I looked for the biaxial strain in the (001) plane at which the volume per atom of SiC (I-4m2) hits 10.43 Å³ (tolerance 0.02 Å³), using PET-OMAD-S in UPET. Runs are only available at -2, -1, 0, +1 and +2 %.

I started at 0 % and got 10.68 Å³. Since stretching a crystal usually gives it more volume and the value so far is too high, -1 % is the next setting to try. It gives 10.59 Å³. A linear estimate from the last two runs points to about -2.8 %, so I ran the nearest setting, -2 %: 10.44 Å³. That is within the tolerance, so the search stops here.

Every run above is in the table below, in the order it was made.

\begin{tabular}{lr}
\hline
strain (\%) & volume per atom (Å³) \\
\hline
0 & 10.68 \\
-1 & 10.59 \\
-2 & 10.44 \\
\hline
\end{tabular}